We sought the strain along [100] under uniaxial stress at which the volume per atom of Zr2HfTiN4 (Pmm2) reaches 11.440 Å³, within 0.008 Å³, using PBE calculations in VASP 6.6.1. Only the settings -1.5, -0.75, 0, +0.75 and +1.5 % are accessible in the present set of runs.

A first calculation at −0.75 % results in 11.416 Å³.

At this stage the result was too low. It is known that stretching a crystal usually gives it more volume, so 0 % was chosen next, giving 11.456 Å³.

No setting reached the target of 11.440 Å³. The neighbouring settings −0.75 % and 0 % bracket it, but neither result lies within the tolerance. The closest is 0 %, with 11.456 Å³, and linear interpolation between the two results places the target at about −0.30 %.